Task: find the strain along [110] under uniaxial stress at which RhO2 (rutile) has a mean nearest-neighbour distance of 1.9640 Å (tolerance 0.0007 Å). Calculations are run with PET-OMat-S in UPET 0.3.1. Only the settings 0, +0.75, +1.5 and +2.25 % are available for calculation.

A first run at 0 % gives 1.9586 Å.
Result so far: too low. It is known that stretching a crystal usually moves its atoms apart. Accordingly, +1.5 % was run next and gave 1.9689 Å.
A straight line through the last two runs reaches the target at about +0.79 %. The nearest available setting, +0.75 %, gives 1.9637 Å.
The value is within the tolerance, and the search was stopped here, after three runs.

All runs are collected below in the order performed.

| strain (%) | mean nearest-neighbour distance (Å) |
|---|---|
| 0 | 1.9586 |
| 1.5 | 1.9689 |
| 0.75 | 1.9637 |